Among 12 crystals that contain barium, we are looking for an elastic constant C44 of 87 GPa, within 3 GPa, calculating one candidate after another with rigid-ion Morse in LAMMPS. Earlier calculations already give the volume per atom of each candidate, listed below.

| candidate | volume per atom (Å³) |
|---|---|
| BaSr2Ge3O9 (P4/mmm) | 11.5 |
| Ba3Zr2O7 (I4/mmm) | 16.1 |
| Ba3TiSn2O9 (P4/mmm) | 13.6 |
| BaZrAl2O6 (P4/mmm) | 10.6 |
| BaSrZrGeO6 (F-43m) | 13.0 |
| Ba4ZrSn3O12 (Im-3m) | 14.2 |
| BaO (NiAs type) | 20.9 |
| Ba2SrTi3O9 (P-3m1) | 12.6 |
| Ba2CaSn3O9 (P4/mmm) | 13.7 |
| BaCaO2 (P-6m2) | 16.9 |
| Ba2TiO4 (I4/mmm) | 15.3 |
| Ba3Zr2SnO9 (P4/mmm) | 14.5 |

In earlier results for crystals that contain barium, those with a larger volume per atom have tended to show a lower elastic constant C44, and we use that to choose the next candidate.

The first candidate is BaSr2Ge3O9, and it gives 157 GPa. The value is too high, so we went for Ba3Zr2O7, which has a larger volume per atom of 16.1 Å³. It gives 39 GPa. The straight line through the last two results reaches the target at a volume per atom of about 14.2 Å³, so Ba4ZrSn3O12, with 14.2 Å³, is next. It comes out at 93 GPa. Going by a linear estimate from the last two results, the target lies at a volume per atom of about 14.4 Å³. The best match left is Ba3Zr2SnO9 at 14.5 Å³, giving 87 GPa. That matches the target of 87 GPa, so this crystal is our answer and the search is done.